Locating a chosen effective electron mass among crystals of space group Pmm2

The task is to find, among 13 crystals of space group Pmm2, one whose effective electron mass is 0.24 mₑ within 0.03 mₑ. Candidates are calculated one by one with LDA, using VASP. As a starting point, the band gap of each candidate is taken from earlier calculations and shown in the table.

```
candidate     band gap (eV)
Zr2SnPbO6               1.5
Mg2Hg2Te2SeS            0.4
KTi2BiO6                2.4
KLaHf2O6                3.5
NaLiTa2O6               2.1
Al3Ga3As2P4             1.2
Zr2TiGeO8               2.0
NbPb2BiO6               1.2
Ti2SnPb3O9              2.1
Ba2TiSnO6               2.3
Zr3GeO8                 2.1
NaLaSn2O6               1.9
BeCdSeS                 1.5
```

For crystals of space group Pmm2, earlier results link a larger band gap to a larger effective electron mass in most cases. The choice of the next candidate follows this rule. For BeCdSeS, the first candidate, the calculation gives 0.19 mₑ. This is too low, so a crystal with a larger band gap comes next: NaLaSn2O6, with 1.9 eV. It gives 0.24 mₑ. With this result inside the tolerance, the search among the crystals stops here.